**Searching crystals that contain tin for a given maximum zone-centre phonon frequency without LO shift**

Which of 11 crystals that contain tin has a maximum zone-centre phonon frequency without LO shift of 227.0 cm⁻¹, within 30.0 cm⁻¹? The maximum zone-centre phonon frequency without LO shift was calculated for one candidate at a time with SevenNet-0 in SevenNet.

The following table lists the volume per atom of each candidate, taken from earlier calculations.

```json
[
  {"candidate": "Ni2CuSn", "structure": "R3m", "volume per atom (Å³)": 13.4},
  {"candidate": "Si3Ge2SnN8", "structure": "Pm", "volume per atom (Å³)": 12.3},
  {"candidate": "TiSnPb2Se6", "structure": "Pmm2", "volume per atom (Å³)": 30.1},
  {"candidate": "SnO2", "structure": "Pbcn", "volume per atom (Å³)": 12.4},
  {"candidate": "MgSn3", "structure": "Cmmm", "volume per atom (Å³)": 26.2},
  {"candidate": "Ba3Al2SnO8", "structure": "Cm", "volume per atom (Å³)": 14.4},
  {"candidate": "ZrHf2SnO8", "structure": "P-42m", "volume per atom (Å³)": 11.5},
  {"candidate": "MnSnBi2O6", "structure": "Cm", "volume per atom (Å³)": 15.3},
  {"candidate": "HfSnPb2O6", "structure": "P4/m", "volume per atom (Å³)": 14.1},
  {"candidate": "KSn2", "structure": "cubic Laves", "volume per atom (Å³)": 32.7},
  {"candidate": "SrSn2PbO6", "structure": "P4/mmm", "volume per atom (Å³)": 14.0}
]
```

For crystals that contain tin, earlier results indicate that the maximum zone-centre phonon frequency without LO shift is mostly lower where the volume per atom is larger. The choice of candidates follows this tendency. The value obtained for Si3Ge2SnN8, the starting candidate, is 989.9 cm⁻¹. The value lies above the target. TiSnPb2Se6, whose volume per atom is larger at 30.1 Å³, is therefore calculated next and gives 382.4 cm⁻¹. The next candidate is KSn2, selected for its larger volume per atom of 32.7 Å³, since the previous value was too high. Its result is 94.2 cm⁻¹. The search ends here without a match. Going by the results so far and the rule that guided the search, the wanted crystal should have a volume per atom between 30.1 Å³ and 32.7 Å³, but none of the untried candidates falls in that range. The closest result was that of KSn2, at 94.2 cm⁻¹.